**Which of the crystals that contain magnesium has the wanted transverse speed of sound?**

We search 13 crystals that contain magnesium for a transverse speed of sound of 4.892 km/s, within 0.070 km/s, calculating one candidate after another with rigid-ion Morse as implemented in LAMMPS 22 Jul 2025. The volume per atom of every candidate is already known from earlier calculations. The table below collects these values.

| candidate | structure | volume per atom (Å³) |
|---|---|---|
| MgGeO3 | R32 | 9.8 |
| Mg4SiGeO8 | F-43m | 10.0 |
| Mg4ScAlO7 | P6_3/mmc | 11.4 |
| Sr3MgO4 | Pm-3m | 15.6 |
| Mg3ZnO4 | P3m1 | 12.0 |
| Mg4SiGeSn2O12 | R3 | 10.2 |
| MgTiO3 | C2/c | 12.0 |
| MgZrTiO5 | Cmc2_1 | 12.7 |
| Mg4ZnO5 | I4/m | 9.4 |
| Mg4ZrSnO8 | F-43m | 11.9 |
| MgGeSnO5 | Amm2 | 11.8 |
| Mg3ZnSi2O8 | P-3m1 | 10.7 |
| Mg3ZnGe2O8 | R-3m | 10.3 |

For crystals that contain magnesium, a larger volume per atom has mostly gone along with a lower transverse speed of sound in earlier results. That trend guides which candidate to try.

We begin with Mg4SiGeO8, whose transverse speed of sound comes out as 4.816 km/s. That is too low, so we turn to a crystal with a smaller volume per atom: MgGeO3, whose volume per atom is 9.8 Å³. It gives 4.432 km/s. Contrary to expectation, MgGeO3 takes us further from the target. The volume per atom is evidently not the whole story, and the search continues. Since the result is below the target, the next candidate should have a smaller volume per atom. We pick Mg4ZnO5 (9.4 Å³), which gives 4.915 km/s. That makes it the crystal the search was after, and it ends after three runs.